Take ZrHfTi2S8 (Cmm2). We change its biaxial strain in the (001) plane until the volume per atom is 21.79 Å³, within 0.04 Å³. The calculations are PBE, done in VASP 6.6.1. There are runs at -1, 0, +1 and +2 %. Those are the only settings we can use.

The search begins at 0 %, which gives 21.50 Å³. Right now we are too low. From physics, stretching a crystal usually gives it more volume. So the next run should use +2 %. That run gives 22.05 Å³. From a straight line through the last two runs, the target sits at roughly +1.1 %. Running at +1 %, the closest option, gives 21.77 Å³. That is close enough to the target. The search took three runs.